## Candidates from crystals that contain antimony with a prescribed minimum direct gap

Which of 11 crystals that contain antimony has a minimum direct gap of 0.823 eV within 0.090 eV? To answer this, candidates were calculated one after another using PBE as implemented in VASP.

Earlier calculations provide the formation energy for every candidate. These values are collected in the following table.

\begin{tabular}{lrr}
\hline
candidate & structure & formation energy (eV/atom) \\
\hline
Al4SbAs2P & P3m1 & -0.39 \\
Al5GaSb4AsP & Pm & -0.25 \\
Zr2CuSbO6 & P4/mmm & -2.00 \\
VGaSb4S10 & Cm & -0.31 \\
Al4SbAs2P & Pmm2 & -0.41 \\
Al2SbP & Cm & -0.35 \\
SiSb2O5 & Cmc2\_1 & -1.83 \\
Ba2BiSbO6 & R-3 & -2.04 \\
Ca4Sb2O & I4/mmm & -1.63 \\
Al2In2SbAs2P & C2 & -0.31 \\
Hg3WPb3Sb2O14 & P321 & -1.09 \\
\hline
\end{tabular}

The choice of the next candidate draws on earlier results for crystals that contain antimony, in which a higher formation energy was mostly accompanied by a smaller minimum direct gap. Starting with Al4SbAs2P (P3m1), the calculated minimum direct gap is 0.428 eV. As the result falls short of the target, we turned to Hg3WPb3Sb2O14, whose formation energy is lower (-1.09 eV/atom). The calculated value is 1.742 eV. The last two results, connected by a straight line, point to a formation energy of around -0.60 eV/atom. Of those remaining, Al4SbAs2P (Pmm2) lies nearest at -0.41 eV/atom and yields 0.823 eV. The search thus ends with this crystal, whose value agrees with the target of 0.823 eV within the tolerance.